We want to find the biaxial strain in the (100) plane at which B2AsN (P-4m2) has a Debye temperature of 912.6 K, to within 2.0 K, using PBEsol in Quantum ESPRESSO. Only the settings -1, 0, +1 and +2 % are available for runs, so the search is limited to these.

At 0 %, the first calculation yields 928.6 K.

Because the result is too high and the trend is not yet known, a second calculation follows at +1 %, with 912.9 K. With that, the result sits within the tolerance of the target, and the search closes after two runs.